**Crystals that contain iodine: identification of a crystal with a specified maximum zone-centre phonon frequency without LO shift**

The search covers 13 crystals that contain iodine, with the aim of finding a maximum zone-centre phonon frequency without LO shift of 228.8 cm⁻¹ (tolerance 10.0 cm⁻¹). Candidates were calculated one after another with PBE in CP2K. Earlier calculations give the following values of the mean nearest-neighbour distance for the candidates.

```
candidate         structure  mean nearest-neighbour distance (Å)
Sr2I2O                 Cmmm                                 2.91
LiI               rock salt                                 3.03
Ca2IN                  R-3m                                 2.71
TlPbI3     cubic perovskite                                 3.45
K5ICl4               P4/mmm                                 3.26
Rb5ICl4              P4/mmm                                 3.41
LaSc2S4I             P4/mmm                                 2.62
Li2PdI6              I4/mmm                                 2.98
Tl2ICl               P4/mmm                                 3.44
BaPbAsI                Pmm2                                 3.06
BaPbPI                 Pmm2                                 3.01
Ba2SeI2                Ibam                                 3.29
Cs5ICl4              P4/mmm                                 3.57
```

For crystals that contain iodine, earlier results indicate that the maximum zone-centre phonon frequency without LO shift tends to be lower when the mean nearest-neighbour distance is larger. This was used to select the next candidate. First, Ca2IN was calculated. The result is 366.7 cm⁻¹. This is above the target, so a crystal with a larger mean nearest-neighbour distance was chosen next: BaPbAsI, whose mean nearest-neighbour distance is 3.06 Å. It gives 163.9 cm⁻¹. From a straight line through the previous two results, the target corresponds to a mean nearest-neighbour distance of about 2.95 Å. Li2PdI6, at 2.98 Å, is nearest among those left. Its result is 197.9 cm⁻¹. Connecting the last two results by a straight line gives a mean nearest-neighbour distance of about 2.91 Å for the target. The next candidate, Sr2I2O (2.91 Å), gives 336.6 cm⁻¹. The search was stopped after four runs. According to the results so far and the rule used to select candidates, the sought crystal should have a mean nearest-neighbour distance in the range 2.91 Å to 2.98 Å. No untried candidate lies in this range, and the closest value obtained was 197.9 cm⁻¹, for Li2PdI6.